### Finding the biaxial strain in the (001) plane that gives Ba2TiSnO6 (P4/mmm) a wanted density

At which biaxial strain in the (001) plane does the density of Ba2TiSnO6 (P4/mmm) reach 6.60 g/cm³, within 0.02 g/cm³? This is answered with PBEsol calculations in GPAW. The available settings are -1.2, 0, +1.2 and +2.4 %. Runs at other values are not possible.

A first calculation at 0 % gives 6.69 g/cm³.

Current value: too high. Because stretching a crystal usually lowers its density, the search moves toward +1.2 %. Result: 6.59 g/cm³.

With this, the target 6.60 g/cm³ is met within the tolerance. The search is complete.

Exactly 6.60 g/cm³ would correspond to about +1.08 %, interpolated between the runs.